Using PET-OMat-S in UPET 0.3.1, we calculate the Young's modulus of 10 crystals of the CsCl type one after the other until one reaches 203 GPa within 7 GPa. For each candidate, the volume per atom is already known from previous calculations. The table collects these values.

```json
[
  {"candidate": "InRu", "volume per atom (Å³)": 16.928},
  {"candidate": "MnFe", "volume per atom (Å³)": 11.085},
  {"candidate": "SrHg", "volume per atom (Å³)": 32.303},
  {"candidate": "CoSn", "volume per atom (Å³)": 15.699},
  {"candidate": "TiNi", "volume per atom (Å³)": 13.560},
  {"candidate": "MnCd", "volume per atom (Å³)": 18.075},
  {"candidate": "MnRu", "volume per atom (Å³)": 13.409},
  {"candidate": "TaCo", "volume per atom (Å³)": 14.557},
  {"candidate": "AlFe", "volume per atom (Å³)": 11.883},
  {"candidate": "ThBi", "volume per atom (Å³)": 30.676}
]
```

The choice of the next candidate follows a trend seen in earlier results for crystals of the CsCl type: a larger volume per atom mostly comes with a lower Young's modulus. A first calculation, for InRu, returns 176 GPa. This result is too low, so we turn to a crystal with a smaller volume per atom: TaCo, whose volume per atom is 14.557 Å³. It gives 137 GPa. Against the rule of thumb, the result for TaCo moves away from the target. The volume per atom is thus only part of the picture, and we go on. Since the result falls short of the target, the next candidate has a smaller volume per atom. We take MnFe (11.085 Å³) and find 215 GPa. Drawing a straight line through the two latest results, we expect the target at a volume per atom of roughly 11.619 Å³. AlFe, with 11.883 Å³, lies nearest among the rest. It yields 202 GPa. With this crystal the search reaches its goal. It takes four runs in all.